For GeP (single layer), the biaxial strain in its plane is varied until the mean nearest-neighbour distance equals 2.3365 Å within 0.0008 Å. Each run uses PET-OMAD-S in UPET. The available settings are restricted to -1, -0.5, 0, +0.5 and +1 %.

At 0 %, the first calculation yields 2.3398 Å. The current value is too high. Since stretching a crystal usually moves its atoms apart, the next run moves to -1 %, which gives 2.3321 Å. The last two runs define a straight line that meets the target at about -0.43 %. At -0.5 %, the nearest setting available, the result is 2.3361 Å. That lies within the tolerance, so no further run is needed. Total: three runs.